The biaxial strain in the (001) plane needed for a given volume per atom of TiW (Cmmm)

For TiW (Cmmm), the task is to find the biaxial strain in the (001) plane at which the volume per atom comes to 15.364 Å³, give or take 0.030 Å³. The runs were done with PBEsol in the unnamed plane-wave code. One thing to be aware of is that the setting cannot be varied freely. Runs are possible at -2, -1, 0, +1 and +2 % and at no other values.

A first run at 0 % gives 15.635 Å³.

The current result is too high, and stretching a crystal usually gives it more volume. Putting those two together, the next setting to try was −2 %. It gave 15.376 Å³.

That is within the tolerance, so the search stops here.